We searched 10 crystals of two elements for one with a minimum direct gap of 2.924 eV (within 0.200 eV). Candidates were calculated one after another with HSE06+D3(BJ) in VASP 6.6.1. Before these calculations, all structures had already been relaxed with r2SCAN+D3(BJ).

The mean atomic mass was already known for every candidate and is listed below.

| candidate | structure | mean atomic mass (u) |
|---|---|---|
| HfS2 | Pa-3 | 81 |
| InSe | C2/m | 97 |
| ZrS2 | R-3m | 52 |
| BeS | P-3m1 | 21 |
| BeSe | zinc blende | 44 |
| Tl2O | R-3m | 142 |
| C5Cl4 | P2_1/c | 22 |
| GaTe | R3m | 99 |
| SbP5 | Cm | 46 |
| SnS2 | R-3m | 61 |

Earlier results for crystals of two elements showed that those with a higher mean atomic mass mostly have a smaller minimum direct gap. This guided the choice of candidates. The first candidate was BeS, and its minimum direct gap came out as 5.778 eV. The value was above the target. We moved to a higher mean atomic mass and took InSe (97 u), which gave 1.956 eV. From a linear estimate through the last two results, the target lay near a mean atomic mass of 78 u. Of the candidates left, HfS2 came closest with 81 u. It gave 1.492 eV. HfS2 did not follow the rule of thumb: its result lay further from the target. The mean atomic mass was not all that mattered, so we kept going. Since the result was too low, we chose SbP5, with a lower mean atomic mass (46 u). Its result was 0.832 eV. Against the rule of thumb, SbP5 took the result further from the target. The mean atomic mass alone did not decide it, and we continued. Since the result was too low, we chose C5Cl4, with a lower mean atomic mass (22 u). Its result was 2.966 eV. The result was within the tolerance, and the search ended with this crystal.